# Selecting a crystal from crystals that contain silver by its density

Among 15 crystals that contain silver, we seek one whose density equals 7.6 g/cm³ within 0.3 g/cm³, evaluating the candidates one after another with PBEsol in VASP 6.6.1.

The following table collects the mean atomic mass, which is known in advance for all candidates.

```
candidate           mean atomic mass (u)
CdAg2SiTe4 (I-42m)                 108.3
ZnNiAg (P-62m)                      77.3
InAg2Au (P-3m1)                    131.9
CsAg2IBrCl (Pmmn)                   98.5
K4AgAuP2 (Cm)                       65.4
Ag4Pt (R-3m)                       125.3
Ag5Br2N (R-3m)                      89.1
AgAu3Bi4O8 (Imm2)                  103.9
InAg7AuSb (Pm)                     118.9
InAg7Au2Sn2 (Amm2)                 125.1
Ag5S4NCl2 (Amm2)                    62.7
Ag3Ir (Cu3Au type)                 129.0
AgPbB (P6_3/mmc)                   108.6
AgIr (Cmmm)                        150.0
Cr3Ag2TeS6 (P-62m)                  57.6
```

Among crystals that contain silver, a higher mean atomic mass has mostly gone with a higher density in earlier results, which helped direct the search.

For the first candidate, Ag4Pt, the calculation gives 12.9 g/cm³.

This is too high, so a crystal with a lower mean atomic mass comes next: Ag5Br2N, whose mean atomic mass is 89.1 u. It gives 7.5 g/cm³.

This is the crystal that was sought, and the search ends here.